## Finding the pressure that gives Al3Pt2 (P-3m1) a set product of resistivity and mean free path

The task is to set the pressure so that the product of resistivity and mean free path of Al3Pt2 (P-3m1) is 16.27 ×10⁻¹⁶ Ω m², give or take 0.09 ×10⁻¹⁶ Ω m². We use PBEsol calculations in the unnamed code. Only the following settings are possible for the runs: 0, 5, 10 and 20 GPa.

The first result, at 10 GPa, is 16.50 ×10⁻¹⁶ Ω m².
The value is too high. With only one run, we do not know which direction helps. We try 20 GPa next and get 16.05 ×10⁻¹⁶ Ω m².
10 GPa and 20 GPa are neighbouring settings. Their results enclose the target of 16.27 ×10⁻¹⁶ Ω m². Still, both miss the tolerance. The nearer result is for 20 GPa, at 16.05 ×10⁻¹⁶ Ω m². A straight line between them meets the target at about 15.1 GPa.